# Strain along [110] under uniaxial stress as a control on the mean nearest-neighbour distance of Al7NiPt2Ru4 (P4mm)

The task was to find the strain along [110] under uniaxial stress that brought the mean nearest-neighbour distance of Al7NiPt2Ru4 (P4mm) to 2.5359 Å, within 0.0020 Å. Calculations were done with PBEsol in VASP 6.6.1. Only the settings -2.4, -1.6, -0.8 and 0 % were accessible to the calculations.

Starting at 0 %, we obtained 2.5492 Å. Because stretching a crystal usually moves its atoms apart, and the value so far was too high, we moved to −1.6 %. It gave 2.5257 Å. From a straight line through the last two points, the target lay at about −0.91 %. The run at −0.8 %, the nearest setting, gave 2.5373 Å. The value was within the tolerance, which ended the search.